Our task is to find, among 13 gallium vacancies in crystals that contain phosphorus, a crystal whose defect formation energy is 2.362 eV, within 0.040 eV. Each candidate is calculated in turn with MACE-MPA-0, using MACE 0.3.16. We start from values of maximum shift of a host atom that were already calculated for every candidate:

```
candidate,crystal structure,defect,max. shift of a host atom (Å)
Ga2PN,P3m1,"Ga vacancy (next to 1 N), cell of 35 atoms",0.4
AlGa2P3,P3m1,"Ga vacancy (site 1 of 2), cell of 23 atoms",0.2
ScAl2GaP4,P4/mmm,"Ga vacancy, +3% biaxial strain in the (001) plane, cell of 31 atoms",0.2
GaBP2,P3m1,"Ga vacancy (site 2 of 2), cell of 31 atoms",0.4
AlGa2As2P,I-4m2,"Ga vacancy, cell of 29 atoms",0.3
Al3GaAsP3,Pmm2,"Ga vacancy, cell of 31 atoms",0.1
GaP,R-3m,"Ga vacancy, cell of 27 atoms",0.4
Ga2AsP,P-4m2,"Ga vacancy, cell of 31 atoms",0.4
GaInAsP,Pm,"Ga vacancy (site 2 of 3), cell of 23 atoms",0.3
Ga4SbAsP2,R3m,"Ga vacancy (next to 3 P and 1 Sb), cell of 31 atoms",0.5
GaAlP2,R3m,"Ga vacancy, cell of 27 atoms",0.1
GaInP2,P-4m2,"Ga vacancy, cell of 31 atoms",0.1
Ga2In3As4P,R3m,"Ga vacancy (site 1 of 2), cell of 29 atoms",0.4
```

Earlier results for gallium vacancies in crystals that contain phosphorus show that those with a larger maximum shift of a host atom mostly have a lower defect formation energy. We use this to guide the choice.

1. The search opens with the Ga vacancy in GaInP2. Its defect formation energy is 2.682 eV.
2. Too high, then, and so the next candidate should have a larger maximum shift of a host atom. We take the Ga vacancy in AlGa2P3 (0.2 Å) and find 2.892 eV.
3. For the Ga vacancy in AlGa2P3, the result went the wrong way despite the rule of thumb. Clearly the maximum shift of a host atom does not decide everything, and the search goes on. Since we are above the target, we choose a crystal with a larger maximum shift of a host atom. The Ga vacancy in GaInAsP, at 0.3 Å, gives 2.341 eV.

The search is finished, since this crystal comes close enough to 2.362 eV. It took three runs.